For InP (zinc blende), the share of P replaced by As is varied until the density is within 0.040 g/cm³ of 5.023 g/cm³. The runs use SevenNet-0 in SevenNet 0.13.0. Only the following settings can be computed: 0, 25, 50, 75 and 100 %.

The initial run is at 25 %. It gives 4.822 g/cm³. Since the result is too low and the direction of change is unknown from one point, a run at 50 % is added. It yields 5.021 g/cm³. The result lies close enough to the target of 5.023 g/cm³, so no further run is needed.